## SrSn2PbO6 (P-6m2): finding the pressure that gives the wanted mean nearest-neighbour distance

Our target is a mean nearest-neighbour distance of 2.259 Å for SrSn2PbO6 (P-6m2), within 0.001 Å. We vary the pressure and calculate each setting with PBEsol in CP2K 2026.2. We restrict the search to 0, 1.5, 3 and 6 GPa, since the setup allows runs at these settings only.

The first run, at 6 GPa, gives 2.237 Å. The last run leaves the value too low. It is known that pressure usually brings the atoms closer together. Accordingly, the next run takes 1.5 GPa, giving 2.259 Å. This falls within the tolerance, which completes the search in two runs.